Using PBE+D3 calculations in SIESTA 5.4.2, one crystal at a time, we look among 10 crystals of space group P6_3mc for a band gap of 2.351 eV, within 0.090 eV. Earlier calculations give the mean nearest-neighbour distance of each candidate, as listed in the table below.

```
candidate,mean nearest-neighbour distance (Å)
LiZnSb,2.754
MgS,2.461
ZnS,2.345
Ga2SeS,2.433
GaSe,2.485
In3As2P,2.621
Zn2HgS3,2.353
GaS,2.366
Mg2HgS3,2.468
GaTe,2.585
```

For crystals of space group P6_3mc, earlier results indicate that mean nearest-neighbour distance and band gap mostly run against each other. A larger mean nearest-neighbour distance tends to mean a smaller value of band gap, and we let this steer the search.

For Ga2SeS, our first candidate, the result is 1.009 eV. The value lies below the target, so the next candidate should have a smaller mean nearest-neighbour distance. We take ZnS, with 2.345 Å, and obtain 2.403 eV. So the answer is ZnS, with 2.403 eV, found after two runs.